# Finding the pressure at which WMoTe2Se2 (P3m1) attains a chosen lattice parameter a

This section concerns the pressure needed for the lattice parameter a of WMoTe2Se2 (P3m1) to reach 3.380 Å, within a tolerance of 0.001 Å. I ran PBE+D3(BJ) calculations in VASP at successive settings. Calculations can be carried out only at the following settings: 0, 0.5, 1 and 1.5 GPa.

My first run used 0 GPa and gave a value of 3.387 Å. The value obtained so far was too high. Since pressure usually shortens the lattice parameters, I chose 0.5 GPa as the next setting, which gave 3.380 Å. This lies within the tolerance around the target of 3.380 Å, so I ended the search after two runs.